Search among crystals of space group P-3m1 that contain carbon for a specified Fermi velocity

Using Elk with PBE, 10 crystals of space group P-3m1 that contain carbon are screened one at a time for a Fermi velocity of 3.388 ×10⁵ m/s, within 0.100 ×10⁵ m/s. Before these calculations, all structures were relaxed using PBEsol. Known values of mean atomic mass for all candidates are given in the following table.

| candidate | mean atomic mass (u) |
|---|---|
| TaNbC2 | 74.5 |
| VMoC2 | 42.7 |
| TiNbC2 | 41.2 |
| HfNbC2 | 73.9 |
| CrMoC2 | 43.0 |
| V2C | 38.0 |
| ZrNbC2 | 52.0 |
| TiMoC2 | 42.0 |
| Nb2C | 65.9 |
| Sc2C | 34.0 |

As earlier results for crystals of space group P-3m1 that contain carbon show, a higher mean atomic mass usually means a higher Fermi velocity. Candidates are chosen with this in mind. A first calculation for V2C returns 2.173 ×10⁵ m/s. Too low. Moving to a higher mean atomic mass, the next candidate is ZrNbC2 (52.0 u), which gives 5.066 ×10⁵ m/s. A straight line through the last two results puts the target at a mean atomic mass of about 43.9 u. Of the remaining candidates, CrMoC2 comes nearest (43.0 u), and it gives 3.001 ×10⁵ m/s. After three runs, the search ends without a candidate. The guiding rule and the data collected place the required mean atomic mass between 43.0 u and 52.0 u, and no remaining untried candidate lies there. Closest result: CrMoC2, with 3.001 ×10⁵ m/s.